The aim is to find which of 10 crystals that contain sulfur has a maximum zone-centre phonon frequency without LO shift of 577.22 cm⁻¹, within 10.00 cm⁻¹. The maximum zone-centre phonon frequency without LO shift is calculated with PET-MAD-S 1.6 in UPET, one candidate at a time. Earlier calculations provide the mean nearest-neighbour distance for every candidate. These values are collected in the following table.

```
candidate          mean nearest-neighbour distance (Å)
ZrSO (P2_13)                                      2.26
Zn2SeS (P-4m2)                                    2.38
Na2Mg2CS (P4mm)                                   2.46
V2SeS (C2/m)                                      2.37
BaCu2S2 (I4/mmm)                                  2.56
HgPbS2 (P3m1)                                     2.63
Mg4TeS3 (P3m1)                                    2.49
Ba2SnS4 (Ama2)                                    2.59
Na2V3TeS6 (P-62m)                                 2.45
LaS (rock salt)                                   2.95
```

Among crystals that contain sulfur, a larger mean nearest-neighbour distance has mostly gone together with a lower maximum zone-centre phonon frequency without LO shift in earlier results, and the search uses this as a guide.

We begin with HgPbS2, for which the calculation gives 263.44 cm⁻¹. The value is below the target. The next candidate therefore has a smaller mean nearest-neighbour distance: ZrSO, at 2.26 Å, gives 575.88 cm⁻¹. This crystal is therefore the one that was looked for, and the search ends here.